Target for this series: an in-plane stress of 1.764 GPa for Sr2ZrSnO6 (P4/m), within 0.400 GPa, by adjusting the biaxial strain in the (110) plane. Calculations are done with PBEsol in VASP 6.6.1. Calculations could be carried out only at the following settings: -1, -0.5, +0.5 and +1 %.

The first run, at -1 %, gave -3.711 GPa. It is known that more stretching needs more tensile stress. As the present value is too low, the search moved to -0.5 %, which gave -1.815 GPa. A straight line through the last two runs reaches the target at about +0.44 %. The nearest available setting, +0.5 %, gave 1.736 GPa. This result falls within the accepted tolerance around the target of 1.764 GPa. No further setting was tested.